This search looks for the biaxial strain in the (0001) plane that gives Ge2Sb2Te5 (P-3m1) a density of 6.73 g/cm³, within 0.01 g/cm³. Each run is a calculation with LDA in CP2K. Runs were possible at a fixed set of values, namely -2.25, -1.5, -0.75 and 0 %.

The search begins at 0 %, which gives 6.57 g/cm³. A known effect guides the next step: stretching a crystal usually lowers its density. The value so far is too low. So the search moves to -1.5 %. That run gives 6.67 g/cm³.

Drawing a straight line through the last two results points to about -2.40 %. The closest setting we can use is -2.25 %. It gives 6.73 g/cm³. It lies within the tolerance of the target. No further run is needed.